Among 10 crystals that contain hafnium, one with a band gap of 1.9 eV (tolerance 0.1 eV) is sought. Candidates are calculated one after the other with HSE06+D3(BJ)-ATM in the unnamed plane-wave code. These calculations start from structures that had previously been relaxed with PBEsol. To guide the choice, the table below gives the known mean atomic mass of every candidate.

```
candidate,structure,mean atomic mass (u)
HfSiC2,R3m,58
SrHfAl2O6,P4/mmm,42
BaSrHf2O6,Pmc2_1,68
Hf2SnO6,C2,64
SrHfO3,P4/mbm,63
HfSi4C5,R3m,35
BaSrHf2O6,Cmmm,68
ZrHfTi2O8,Pmm2,41
HfSiN2O,Cc,50
ZrHf2TiO8,C222,52
```

In earlier results for crystals that contain hafnium, crystals with a higher mean atomic mass were mostly found to have a larger band gap. This is taken into account when selecting the next candidate.

1. The search begins with SrHfAl2O6. Its calculated band gap is 3.6 eV.
2. To bring the value down, we go to a lower mean atomic mass. The candidate HfSi4C5, at 35 u, gives 1.9 eV.

This is the crystal that was looked for, so the search ends here.